This section records a search among 11 films with (11-20) faces for one with an ionisation energy of 6.9 eV, with a tolerance of 0.1 eV. Candidates are calculated one after another with PBE using VASP. Previous calculations give the band gap for each of the candidates. These values are set out in the table that follows.

```
candidate            crystal structure                    film  band gap (eV)
Zn2Hg3Te3Se2(11-20)                R3m                   6.7 Å            1.0
HgSe(11-20)                   wurtzite                   8.9 Å            0.8
PbSb2O6(11-20)                   P-31m                   5.4 Å            2.5
CrCuAsBr(11-20)                    R3m                   5.6 Å            0.3
GaIn4Sb5(11-20)                    R3m                   9.3 Å            0.7
Mg2Sn2BiAs3(11-20)                   –  9 Å, Bi at the surface            0.3
Zn2Cd2Te3Se(11-20)                 R3m                   4.4 Å            2.0
Cs2O(11-20)                       R-3m                  12.8 Å            0.6
ScCuS2(11-20)                     P3m1                   7.5 Å            1.4
Zn2TeSe(11-20)                     R3m                   6.3 Å            1.7
Ca3Se2S(11-20)                   P-6m2                  10.2 Å            2.2
```

In earlier results for films with (11-20) faces, a higher ionisation energy was mostly found where the band gap was larger. This relation, limited to films with (11-20) faces, is used to select candidates.

Beginning with ScCuS2(11-20), the result is 5.1 eV. Since the result falls short of the target, PbSb2O6(11-20) is chosen next for its larger band gap of 2.5 eV. Its value is 6.9 eV. The search therefore ends here, after two runs, with this crystal as the answer.